Identification of a crystal with a specified band gap among crystals that contain oxygen

This section describes a search among 14 crystals that contain oxygen for a band gap of 1.15 eV, with a tolerance of 0.20 eV. Calculations are performed with r2SCAN in VASP 6.6.1, one candidate at a time.

Values of formation energy from earlier calculations are given for each candidate in the following table.

```
candidate          formation energy (eV/atom)
Hf2SiGeO8 (Imm2)                       −3.006
LaLuAl2O6 (Fm-3m)                      −3.558
Mg3Zr2O7 (Cmc2_1)                      −3.295
TiSi2O6 (C222)                         −3.097
KBiO2 (R-3m)                           −1.407
CdPbO3 (R-3c)                          −0.942
HgSb2O6 (P-31m)                        −1.345
Ca2Co2O5 (Pbam)                        −2.113
Zr3TiO8 (P4/mmm)                       −3.554
CrWO6 (Cmmm)                           −1.702
WPb2TeO8 (I-4)                         −1.630
Sr2Ca2As2O (Cmm2)                      −1.892
MgHgO2 (R-3m)                          −1.704
Ba3HfTi2O9 (Cmmm)                      −3.545
```

For crystals that contain oxygen, it is known from earlier results that a higher formation energy is mostly accompanied by a smaller band gap. This trend is used to select the next candidate.

The calculation of Hf2SiGeO8 is carried out first and gives 3.16 eV. A higher formation energy is sought in the next candidate because the last result lies above the target. This leads to Sr2Ca2As2O, with −1.892 eV/atom, which gives 1.59 eV. Drawing a straight line through the last two points, the target should sit near a formation energy of −1.580 eV/atom. WPb2TeO8 is nearest among those left, with −1.630 eV/atom, and comes out at 2.94 eV. The calculation of WPb2TeO8 does not follow the rule of thumb, as the result moved away from the target. Other factors besides the formation energy are thus involved, and the search continues. A higher formation energy is sought in the next candidate because the last result lies above the target. This leads to CdPbO3, with −0.942 eV/atom, which gives 0.00 eV. A linear estimate from the last two results places the target near a formation energy of −1.211 eV/atom. The closest remaining candidate is HgSb2O6, at −1.345 eV/atom, which yields 1.12 eV. This crystal is therefore accepted as the one looked for, and the search is concluded.